## Finding the biaxial strain in the (10-10) plane that gives GaIn2N3 (P-3m1) a target mean nearest-neighbour distance

The question addressed here is what biaxial strain in the (10-10) plane gives GaIn2N3 (P-3m1) a mean nearest-neighbour distance of 2.216 Å, to within 0.002 Å. Each step is a calculation with PET-OMAD-S, carried out in UPET. The available settings are limited to 0, +0.75, +1.5 and +2.25 %.

The search begins at 0 %, which yields 2.235 Å. The first run used a setting at one end of the available range, and its value was too high. Only settings on one side therefore remain, and the next is +1.5 %, which gives 2.202 Å.

A straight line through the last two runs reaches the target at about +0.86 %. The nearest available setting is +0.75 %, which gives 2.217 Å. This is within the tolerance of the target, so the search ends here.